Which of 13 crystals of the Cu3Au type has a Fermi velocity of 3.89 ×10⁵ m/s, within 0.20 ×10⁵ m/s? The Fermi velocity is calculated for one candidate at a time. The calculations use revTPSS in VASP. The volume per atom of every candidate is known from earlier calculations. Here they are.

```
candidate  volume per atom (Å³)
MnAu3                      16.6
MnPt3                      14.6
Fe3As                      12.1
MnAg3                      16.4
GaPt3                      14.7
InAg3                      17.7
Ni3Ge                      10.8
GaFe3                      11.7
MnCu3                      12.0
Fe3Sn                      13.3
Ni3Si                      10.3
ScAl3                      16.9
Fe3Ge                      11.5
```

Among crystals of the Cu3Au type, a larger volume per atom mostly goes with a higher Fermi velocity. Earlier results show this. We use it to pick the next candidate.

Start with Ni3Si. The calculation gives 1.69 ×10⁵ m/s.

The result is below the target. A crystal with a larger volume per atom is needed. Fe3As has a volume per atom of 12.1 Å³, and it gives 3.73 ×10⁵ m/s.

This crystal meets the target of 3.89 ×10⁵ m/s. The search is complete.